I want to find the strain along a shortest lattice vector under uniaxial stress at which GeSe (single layer) has a minimum optical phonon frequency of 59.3 cm⁻¹, within 2.0 cm⁻¹. For this, I run LDA calculations in CP2K 2026.2. The protocol allows runs at 0, +0.75, +1.5 and +2.25 % and at no other settings.

Run 1 is at 0 %. It gives 76.4 cm⁻¹. The first run, at the extreme end of the available settings, gave a result that was too high, so only the settings on one side of it remain. I continue with +0.75 %, which gives 73.5 cm⁻¹. The direction was right, but the step too short. At +1.5 %, further on, the result is 60.5 cm⁻¹. This is within the tolerance, so I stop here.